### Finding the strain along [11-20] under uniaxial stress that gives InGaZnO4 (R3m) a chosen density

We want to find the strain along [11-20] under uniaxial stress at which InGaZnO4 (R3m) has a density of 6.543 g/cm³, to within 0.005 g/cm³. The calculations are done with LC-ωPBE in the unnamed code. For this question, only the settings -4.5, -3, -1.5 and 0 % are open to us in the runs.

Run 1 is made at 0 %. Result: 6.509 g/cm³. Known from physics: stretching a crystal usually lowers its density. With the current value too low, the search moves to −3 % and obtains 6.575 g/cm³. Drawing a straight line through the last two results, we expect the target near −1.5 %. The closest setting we can use is −1.5 %. It gives 6.540 g/cm³. This lies within the tolerance around the target of 6.543 g/cm³, so the search ends after three runs.